**Searching crystals that contain zinc for a crystal of given Young's modulus**

The task is to find which of 12 crystals that contain zinc reaches a Young's modulus of 78 GPa ±5 GPa. Candidates are run one by one with LDA in VASP. The volume per atom of every candidate is already known from previous calculations:

| candidate | volume per atom (Å³) |
|---|---|
| Zn2SeS (R3m) | 20.1 |
| MgZnGe2O6 (R3) | 9.6 |
| LiZnP (half-Heusler) | 14.7 |
| Zn3CdTe4 (P-43m) | 28.5 |
| Zn2CdS3 (P3m1) | 20.4 |
| ZnCdSeS (R3m) | 22.8 |
| Zn2CdSe3 (P3m1) | 23.5 |
| Zn2CdO3 (P3m1) | 12.7 |
| ZnFe3 (Cu3Au type) | 10.9 |
| TiZn3 (Cu3Au type) | 13.8 |
| Zn5TeS4 (I-4m2) | 20.2 |
| MgZn2Se3 (Imm2) | 22.9 |

Earlier results for crystals that contain zinc show that a larger volume per atom mostly goes with a lower Young's modulus, which guides the choice here. The first candidate is Zn3CdTe4, with a Young's modulus of 59 GPa. Too low. A smaller volume per atom should help, so the next candidate is Zn2CdSe3, with a volume per atom of 23.5 Å³. It gives 64 GPa. As the value fell short of the target, ZnCdSeS, whose volume per atom is smaller at 22.8 Å³, was calculated next and gave 63 GPa. ZnCdSeS breaks the rule of thumb and moves away from the target. The volume per atom isn't everything. As the value fell short of the target, Zn2CdS3, whose volume per atom is smaller at 20.4 Å³, was calculated next and gave 75 GPa. That is the one, so no further candidates need to be checked.